### Finding the biaxial strain in the (001) plane that gives HfTiCN (P4/mmm) the volume per atom I want

The aim is to locate the biaxial strain in the (001) plane for which the volume per atom of HfTiCN (P4/mmm) comes to 11.027 Å³ within 0.020 Å³, using MACE-MPA-0 in MACE. The choice is restricted to 0, +0.75, +1.5 and +2.25 %, since those are the only settings at which runs can be made.

The first run, at +2.25 %, gives 11.421 Å³.

The value so far is too high, and since stretching a crystal usually gives it more volume, the next setting to try is +1.5 %, which gives 11.285 Å³.

Following a linear estimate based on the last two runs, the target lies near +0.08 %. The nearest available choice, 0 %, gives 11.018 Å³.

That meets the target within the tolerance, so we can stop here.

For reference, here are all the runs described above, in the order I made them:

| strain (%) | volume per atom (Å³) |
|---|---|
| 2.25 | 11.421 |
| 1.5 | 11.285 |
| 0 | 11.018 |